To identify the share of Ge replaced by C giving a lattice parameter a of 12.3179 Å (tolerance 0.2000 Å) for Si5Ge6Sn (Cm), we performed PBE calculations in CP2K 2026.2 at several settings. Runs are available at 0, 16.7, 50, 83.3 and 100 % and at no other settings.

The initial setting of 100 % results in 10.5314 Å.

An undershoot at the very first run, which used the outermost setting, leaves a single direction open. Moving one step in that direction, to 83.3 %, gives 11.0577 Å.

From the last two runs, a linear estimate puts the target at approximately 43 %. At 50 %, the closest available setting, the value is 12.0024 Å.

The last step went in the right direction but not far enough, so the next run was made further on, at 0 %. It gives 13.3894 Å.

The target therefore lies between the results at 0 % and 50 %, so 16.7 %, which lies between them, was tried next. It gives 12.8448 Å.

Although the target of 12.3179 Å is bracketed by the results for the adjacent settings 16.7 % and 50 %, both lie outside the tolerance. Of the two, 50 % gives the closer value, 12.0024 Å. Linear interpolation suggests that the target would be reached at roughly 38 %.